Calculations with w2dynamics at the PBEsol+DMFT level were carried out candidate by candidate to find which of 15 crystals that contain copper has a maximum instantaneous d-shell moment of 0.31 μB within 0.05 μB. All calculations were carried out on structures that had been relaxed beforehand using r2SCAN. DMFT describes the paramagnet at 600 K. The maximum lasting d-shell moment of each candidate is known from earlier calculations and is listed in the following table.

```
candidate            max. lasting moment of a d shell (μB)
CuRh2 (I4/mmm)                                         0.2
ZnCuS2 (P3m1)                                          0.0
TiZnCu2Se2S2 (C2)                                      0.0
GaInCuO4 (R3m)                                         0.9
ZnGa2In2CuO8 (Pm)                                      0.9
NiCuAgSn (Pmmm)                                        0.1
TiZnCu2Se2S2 (Ama2)                                    0.4
CoCu7 (P-6m2)                                          1.1
KMnCuCl6 (P312)                                        4.1
ZnCuGe2O6 (R3)                                         0.9
GaCu2AgSe4 (I-42m)                                     0.0
CuGeO3 (R-3)                                           0.9
HfCuN2 (P3m1)                                          0.0
NiCuO2 (R-3m)                                          1.4
AlCuPd2 (Heusler)                                      0.0
```

Since earlier results for crystals that contain copper show that a larger maximum lasting d-shell moment mostly goes with a larger maximum instantaneous d-shell moment, the candidates are chosen with this in mind.

1. A first calculation for NiCuAgSn gives 0.93 μB.
2. With the result above the target, we turned to ZnCuS2, whose maximum lasting d-shell moment of 0.0 μB is smaller, and found 0.33 μB.

Since this lies within the tolerance, this crystal is the one that was looked for, and two runs were needed in all.